Screening crystals of two elements for a specified volume per atom

The target is a volume per atom of 21.6 Å³, within 0.4 Å³, among 10 crystals of two elements. Calculations with SevenNet-0 in SevenNet were done for one candidate at a time. For each candidate, the known mean atomic mass is shown in the table below.

```
candidate,mean atomic mass (u)
MoP (WC type),63.5
WSb2 (Fdd2),142.5
CoOs (WC type),124.6
Fe3Co (Cmmm),56.6
Sc2Se3 (Pnma),65.4
Sn3Sb (I-42d),119.5
SiGe (wurtzite),50.4
CoSi (rock salt),43.5
CoCu3 (Cmmm),62.4
Hf2Cu3 (P4/nmm),109.5
```

For crystals of two elements, earlier results suggest that a higher mean atomic mass usually goes with a larger volume per atom. This trend helped to decide which candidate to try next. The search started with Sn3Sb, giving a volume per atom of 29.0 Å³. Since the result is too high, I moved to Sc2Se3, whose mean atomic mass is lower at 65.4 u, and this gives 21.4 Å³. As this falls within the tolerance, this crystal is the one sought, and no further crystals were examined.